### Search among crystals of space group C2/m for a chosen band gap

Which of 12 crystals of space group C2/m has a band gap of 2.3 eV, within 0.1 eV? The band gap is calculated for one candidate at a time with PBE in VASP. The crystal structures had been relaxed with PBE+D3(BJ) before these calculations.

The mean atomic mass is available for all candidates before the search. The list follows.

\begin{tabular}{lr}
\hline
candidate & mean atomic mass (u) \\
\hline
Ni2CuI6 & 104.70 \\
HfTeSe & 128.35 \\
GaInSe2 & 85.62 \\
NbSe2Br2 & 82.13 \\
NbS2Cl2 & 45.59 \\
MgCdCl4 & 46.42 \\
As2Se3 & 77.35 \\
ZnCdCl4 & 53.27 \\
Hg6Si2O7 & 91.45 \\
CdHgCl4 & 75.80 \\
ZrSnN2Cl2 & 51.47 \\
BiSbS3 & 85.38 \\
\hline
\end{tabular}

Earlier data on crystals of space group C2/m link the mean atomic mass to the band gap. A higher mean atomic mass there mostly means a smaller band gap. This directs the search.

The first candidate is Hg6Si2O7. Its band gap comes out at 1.4 eV.

This is too low. A crystal with a lower mean atomic mass is next: CdHgCl4, with 75.80 u. It gives 2.3 eV.

The target is met by CdHgCl4, whose value is 2.3 eV.